## Pressure as a control of the band gap in RbKCd2O3 (R-3m)

At which pressure does the band gap of RbKCd2O3 (R-3m) come to 0.21 eV, within 0.03 eV? We answer this with HSE06 calculations in the unnamed code. All structures used here were relaxed beforehand with PBE. Calculations are available only at 0, 1, 2 and 3 GPa.

Starting at 0 GPa, we obtain 0.81 eV. At the extreme setting the first result was too high, which leaves settings on one side only. The next run, at 2 GPa, gave 0.37 eV. From the last two runs, a linear estimate puts the target at about 2.7 GPa. The closest available setting is 3 GPa, which gives 0.20 eV. This result lies within the tolerance, which ends the search after three runs.